We seek, among 14 crystals of space group P2_1/c, a crystal whose band gap equals 4.880 eV to within 0.200 eV, calculating the band gap of each candidate in turn with SIESTA using LDA. Before these calculations, all structures were relaxed using PBEsol.

The mean atomic mass of every candidate is already known and is listed in the following table.

```
candidate	mean atomic mass (u)
ZrHfO4	55.6
HfO2	70.2
Zn3P2O8	29.7
ZnGeN2	41.5
Al9Rh2	40.8
OsSbS	114.7
Y2Si2O7	31.5
ZrSe2	83.1
HfNbO4	55.9
AgIrTe4	135.1
FeAsS	54.3
HfMoO4	56.4
HfTaO4	70.6
TiSe2O6	33.5
```

Since earlier results for crystals of space group P2_1/c show that those with a higher mean atomic mass mostly have a smaller band gap, the mean atomic mass of each candidate offered a guide to where its band gap would lie.

The first candidate is ZrHfO4, whose band gap comes out as 3.514 eV. As the result falls short of the target, the search turns to a crystal with a lower mean atomic mass, namely Y2Si2O7 (31.5 u), and obtains 4.917 eV. This crystal is therefore the one that was sought, and the search ended there.